**Screening crystals that contain cadmium by band gap**

Which of 9 crystals that contain cadmium reaches a band gap of 3.948 eV, within 0.060 eV? We answer this with PBE0@PBE in GPAW 26.7.0, calculating one candidate at a time. The calculations start from structures already relaxed with PBEsol. Each candidate comes with a known mean atomic mass, listed below.

| candidate | mean atomic mass (u) |
|---|---|
| Li2CdSiO4 (Pmm2) | 27.3 |
| CdS (rock salt) | 72.2 |
| CdTe (P6_222) | 120.0 |
| MgCdSe2 (I-42d) | 73.7 |
| Zn3CdTe4 (Cm) | 102.4 |
| Cd3Se2S (I-4m2) | 87.9 |
| Cd2PI (P3m1) | 95.7 |
| Cd4HgTe5 (I-4) | 128.8 |
| MgZn2CdO4 (P3m1) | 41.4 |

This trend holds for crystals that contain cadmium in earlier results: as the mean atomic mass gets higher, the band gap mostly gets smaller. It guides which candidate comes next.

We start with Cd4HgTe5, whose band gap comes out as 1.769 eV. The result falls short of the target. We pick MgZn2CdO4, with a lower mean atomic mass of 41.4 u, and obtain 2.679 eV. To raise the value, the next candidate is Li2CdSiO4, with a lower mean atomic mass of 27.3 u. It gives 3.967 eV. That matches the target of 3.948 eV within the tolerance, and the search ends after three runs.